Among 12 crystals of space group I4/mcm, I looked for one with a transverse speed of sound of 3.865 km/s to within 0.100 km/s. The calculations were done with PET-MAD-S 1.6 in UPET, one candidate at a time.

Here is the mean nearest-neighbour distance of each candidate, as known from earlier calculations:

| candidate | mean nearest-neighbour distance (Å) |
|---|---|
| V4MoSi3 | 2.446 |
| KClF4 | 1.979 |
| Hf2Rh | 2.773 |
| Th2Ag | 3.107 |
| RuGe2 | 2.541 |
| SrTaNO2 | 2.146 |
| Al5Pt | 2.591 |
| Al5Pd | 2.596 |
| Th2Zn | 3.048 |
| Ga2Pd | 2.610 |
| Th2Sn | 3.182 |
| KHBr2 | 2.131 |

Earlier results for crystals of space group I4/mcm show that those with a larger mean nearest-neighbour distance mostly have a lower transverse speed of sound, so I used that to guide the choice. First came Th2Zn. Its transverse speed of sound came out at 1.549 km/s. The result lies below the target. The next candidate was SrTaNO2, with a smaller mean nearest-neighbour distance of 2.146 Å, and it gave 3.893 km/s. Since that is close enough to 3.865 km/s, this crystal is the one the search was meant to find, and the search ends after two runs.